# Finding the biaxial strain in the (001) plane that gives Al3Pt5 (Pbam) a chosen volume per atom

We want to find the biaxial strain in the (001) plane at which Al3Pt5 (Pbam) has a volume per atom of 14.672 Å³, to within 0.030 Å³. The calculations are done with PBEsol in VASP. In this protocol, the allowed settings are fixed to -2.4, -1.2, 0, +1.2 and +2.4 %. Intermediate settings cannot be run.

The starting point is 0 %, with a result of 14.386 Å³. Known from physics: stretching a crystal usually gives it more volume. With the current value too low, the search moves to +1.2 % and obtains 14.531 Å³. A straight line through the last two runs reaches the target at about +2.4 %. The nearest available setting is +2.4 %, which gives 14.672 Å³. With this, the target of 14.672 Å³ is met within the tolerance, and the search stops.